## Searching among crystals of space group I4/mmm for a crystal with a chosen maximum zone-centre phonon frequency without LO shift

Among 11 crystals of space group I4/mmm, one with a maximum zone-centre phonon frequency without LO shift of 1421 cm⁻¹ within 20 cm⁻¹ is sought. The calculations use r2SCAN in VASP, one candidate at a time. The table gives the known mean atomic mass of every candidate.

```
candidate,mean atomic mass (u)
Sr2Ti2Sb2OF2,63.2
K2CaF4,27.8
Au3Sn,177.4
GdPd2P2,86.4
Sr4Sb2O,87.1
Sr2ZrO4,47.2
Sr2HfO4,59.7
TiH2,16.6
Sr2TiO4,41.0
MnAu2,149.6
YIn4N5,61.8
```

Guiding the choice is a rule from earlier results for crystals of space group I4/mmm: as mean atomic mass rises, maximum zone-centre phonon frequency without LO shift mostly falls. The search begins with YIn4N5, which gives 585 cm⁻¹. Too low. Next is TiH2, whose mean atomic mass of 16.6 u is lower, with a result of 1408 cm⁻¹. This crystal is the one that was looked for, and the search ends here.